Task: among 12 crystals of space group Pmm2, find one with a transverse speed of sound of 2.96 km/s (tolerance 0.09 km/s). Method: PET-OMat-S, in UPET 0.3.1, one candidate per run. The table lists the volume per atom of each candidate as obtained in earlier calculations.

```
candidate,volume per atom (Å³)
HfNbW2Si4,16.070
V2SnPbH2,13.583
Cu4AuPd3,13.991
Mn2Fe3Ni3,11.073
CoCuAg2,14.768
TaNbC2,11.677
FeCoNi2B4,7.933
Mn2Ni3Pd2Pt,13.241
NbMoN2,10.612
Mn2CoNi4Pt,11.903
Al3Ni3Ru2,12.620
TiMoSi2,14.615
```

Earlier results for crystals of space group Pmm2 show that those with a larger volume per atom mostly have a lower transverse speed of sound. This guides the choice among the candidates.

First candidate: TaNbC2, with a transverse speed of sound of 3.12 km/s. Above the target, so the choice moves to a larger volume per atom. Mn2CoNi4Pt (11.903 Å³) gives 2.92 km/s. The result matches the target 2.96 km/s, so this is the crystal looked for. The search stops after two runs.